# Ionisation energy across films with (010) faces: locating a wanted value

Our target is an ionisation energy of 7.4 eV, with a tolerance of 0.1 eV, somewhere among 11 films with (010) faces. We calculate the candidates one by one with PBE in Quantum ESPRESSO 7.5. Before these calculations, the structures had been relaxed with PBEsol. We start from the band gap of the candidates, taken from earlier calculations and collected in the table below.

| candidate | crystal structure | film | band gap (eV) |
|---|---|---|---|
| Ba2CuO3(010) | Immm | 8.2 Å | 0.729 |
| RuP2(010) | Pnnm | 11.7 Å | 0.463 |
| ZrS2(010) | P2_1/c | 12.7 Å | 0.764 |
| SnS(010) | Pnma | 8.1 Å | 1.116 |
| Y2Si2O7(010) | P2_1/c | 16.2 Å | 4.320 |
| ZnGeN2(010) | Pna2_1 | 9.6 Å | 1.673 |
| Mg2SnO4(010) | Pbam | 14.7 Å | 3.077 |
| BaSn2PbS4(010) | – | 12 Å, Pb at the surface | 1.773 |
| HfTiO4(010) | P2_1/m | 7.7 Å | 3.909 |
| In2IBr(010) | Amm2 | 11.6 Å | 1.308 |
| Al2InP3(010) | Imm2 | 11.9 Å | 1.112 |

Earlier results for films with (010) faces show that those with a larger band gap mostly have a higher ionisation energy. This guides which candidate to try next. The first candidate is ZnGeN2(010), and its ionisation energy comes out as 6.0 eV. The result is below the target. We move to a crystal with a larger band gap, Mg2SnO4(010) at 3.077 eV, and obtain 6.7 eV. The target lies above this result, so the search continues with HfTiO4(010), which has a larger band gap of 3.909 eV. It yields 7.4 eV. This is the crystal the search was looking for.